# Screening of crystals of space group Pmm2 for transverse speed of sound

The aim is to find, among 11 crystals of space group Pmm2, one with a transverse speed of sound of 1.290 km/s to within 0.080 km/s. Candidates are calculated one after another using MACE-MPA-0 in MACE.

For each candidate, the mean nearest-neighbour distance is known from earlier calculations and is given here.

```
candidate    mean nearest-neighbour distance (Å)
Fe3CoNi4Pd4                               2.5993
Zr2Pt2Si3Ge                               2.5806
Fe3Ni4Pd4Pt                               2.5978
RbLiTa2O6                                 2.0370
Ta2WMoN4                                  2.1870
Co6NiPt                                   2.4731
TiNbV2Si8                                 2.4776
Sr2ZrHfO6                                 2.1891
MgZnHg2Te4                                2.7995
CuAu2Pd3Sn2                               2.8370
NaLaSn2O6                                 2.1568
```

Among crystals of space group Pmm2, a larger mean nearest-neighbour distance has mostly gone with a lower transverse speed of sound in earlier results. The choice of candidate follows this.

1. For the first candidate, MgZnHg2Te4, the transverse speed of sound comes out as 1.563 km/s.
2. A larger mean nearest-neighbour distance is needed after this high result, and CuAu2Pd3Sn2, at 2.8370 Å, is calculated next, giving 1.283 km/s.

In total two runs were needed to find the crystal that was looked for.